### Screening crystals that contain arsenic by minimum direct gap

The task is to find, among 8 crystals that contain arsenic, a crystal whose minimum direct gap is 1.441 eV within 0.040 eV. Each candidate is calculated in turn with PBEsol, using VASP 6.6.1. Before the search, the mean nearest-neighbour distance of each candidate is known from previous calculations, as listed below.

| candidate | mean nearest-neighbour distance (Å) |
|---|---|
| KMgAs (P6_3mc) | 2.86 |
| ZnSiAs2 (I-42d) | 2.39 |
| Al3GaAs2P2 (P-4m2) | 2.40 |
| K2Be2SbAs (P-6m2) | 2.71 |
| Al3InAs2P2 (Pmm2) | 2.43 |
| AlGa3In2As6 (Cm) | 2.48 |
| Bi3AsS3 (R3m) | 2.38 |
| Al3InSb3As (R3m) | 2.59 |

The choice of candidate rests on a trend from earlier results for crystals that contain arsenic. Those with a larger mean nearest-neighbour distance mostly show a smaller minimum direct gap.

The first candidate is ZnSiAs2, with a minimum direct gap of 1.031 eV.

Too low, so we move to a smaller mean nearest-neighbour distance. For Bi3AsS3, with 2.38 Å, the result is 1.442 eV.

The match is within the tolerance, so the search over crystals is complete.